The biaxial strain in the (001) plane at which ZrS2 (P2_1/c) reaches a given mean nearest-neighbour distance

We look for the biaxial strain in the (001) plane that brings the mean nearest-neighbour distance of ZrS2 (P2_1/c) to 2.5401 Å. A deviation of 0.0020 Å is allowed. The method is MACE-MPA-0+D3(BJ), in MACE. Runs are possible only at -2.4, -1.2, 0, +1.2 and +2.4 %.

The first run is at +1.2 %. It gives 2.5679 Å. The value so far is too high. We know that stretching a crystal usually moves its atoms apart. So the next setting is -1.2 %. It gives 2.5572 Å.

The last step helped, but more is needed. So the next run is at -2.4 %. It gives 2.5389 Å. This meets the target 2.5401 Å. No further runs are needed.

The table below lists all runs in the order in which they were made.

```
strain (%)	mean nearest-neighbour distance (Å)
1.2	2.5679
-1.2	2.5572
-2.4	2.5389
```